The question to be answered is which of 9 crystals that contain silicon has a mean nearest-neighbour distance of 1.758 Å, within 0.040 Å. The mean nearest-neighbour distance is calculated for one candidate at a time with PBE+D2 in Quantum ESPRESSO.

Below, each candidate is listed together with its known mean atomic mass.

| candidate | structure | mean atomic mass (u) |
|---|---|---|
| Si3N4 | P6_3/m | 20.0 |
| SiC | zinc blende | 20.0 |
| MoSi2 | I4/mmm | 50.7 |
| SiO2 | Fd-3m | 20.0 |
| ZrSi | P6_3/mmc | 59.7 |
| Si4Ge3C | P-43m | 42.8 |
| SiO2 | Ima2 | 20.0 |
| SiO2 | P3_221 | 20.0 |
| Si3As4 | P6_3/m | 54.8 |

Among crystals that contain silicon, a higher mean atomic mass has mostly been found to go with a larger mean nearest-neighbour distance. The choice of candidates is guided accordingly.

1. The first candidate is ZrSi, and its mean nearest-neighbour distance is found to be 2.624 Å.
2. As the result is too high, Si3N4 is taken next, its mean atomic mass of 20.0 u being lower. The calculation gives 1.738 Å.

This crystal meets the target within the tolerance, and no further candidates are examined after two runs.